For 13 crystals of space group I-4m2 that contain lead, the maximum zone-centre phonon frequency without LO shift is computed candidate by candidate with PET-MAD-S 1.6 in UPET until one reaches 259.19 cm⁻¹ within 8.00 cm⁻¹. Prior values of mean atomic mass for every candidate are given in the table below.

```
candidate    mean atomic mass (u)
ScPbBiTe4                  138.79
Hg3Pb2S5                   117.65
Ge5Pb                       95.06
Sn4Pb                      136.41
MgPb4Te3Se2                139.38
Cd2PbS3                     88.03
Si3Ge5Pb2                   86.18
Zn4PbS5                     62.90
CdPb4Se5                   133.61
SnPb                       162.95
PbBi2Te4                   162.22
Hg3Pb2Se5                  141.10
ZnPb2Te3                   143.76
```

Among crystals of space group I-4m2 that contain lead, previous calculations indicate that those with a higher mean atomic mass mostly have a lower maximum zone-centre phonon frequency without LO shift, which is used to select the next candidate.

The search starts with Hg3Pb2S5: 249.85 cm⁻¹.

The last value lies below the target. Moving to a lower mean atomic mass, Ge5Pb (95.06 u) is calculated, and 264.50 cm⁻¹ is obtained.

This is the crystal that was sought, and the search ends.